Target: a volume per atom of 12.742 Å³ for Sr2ZrTiO6 (Fm-3m), within 0.030 Å³. The biaxial strain in the (111) plane is varied. Runs use PBEsol in GPAW 26.7.0. Runs are available only at -2, -1, 0, +1 and +2 %.

The search starts at 0 %. The result is 12.885 Å³.

The value is too high, and stretching a crystal usually gives it more volume. So -2 % comes next. It gives 12.589 Å³.

A straight line through the last two runs reaches the target at about -1.0 %. The nearest setting available is -1 %. It gives 12.735 Å³.

This meets the target of 12.742 Å³. No further runs.